Which of the crystals of space group P4/nmm reaches the wanted elastic constant C44?

Which of 9 crystals of space group P4/nmm has an elastic constant C44 of 21.2 GPa, within 4.0 GPa? We calculate the elastic constant C44 one candidate at a time with PET-MAD-S 1.6 in UPET 0.3.1. Previous calculations supply the mean nearest-neighbour distance for all candidates. We list them here.

```
candidate  mean nearest-neighbour distance (Å)
MgAgP                                    2.619
WSiGe                                    2.595
YInN2                                    2.278
ZrAg                                     2.909
NbWC                                     2.111
ThCu2Si2                                 2.535
ZrGa2Cu                                  2.660
CaCdBiF                                  2.698
NaMgSb                                   2.981
```

The choice of candidates follows earlier results for crystals of space group P4/nmm, in which those with a larger mean nearest-neighbour distance mostly show a lower elastic constant C44. Our first calculation, for ZrGa2Cu, yields 49.3 GPa. The result is too high. Next comes ZrAg, whose mean nearest-neighbour distance is larger at 2.909 Å, and it yields 62.9 GPa. Contrary to the rule of thumb, the value for ZrAg lies further off, so the mean nearest-neighbour distance is not the whole story. Since the value is too high, we try NaMgSb, which has a larger mean nearest-neighbour distance (2.981 Å). It gives 24.4 GPa. This crystal meets the target of 21.2 GPa, so the search ends after three runs.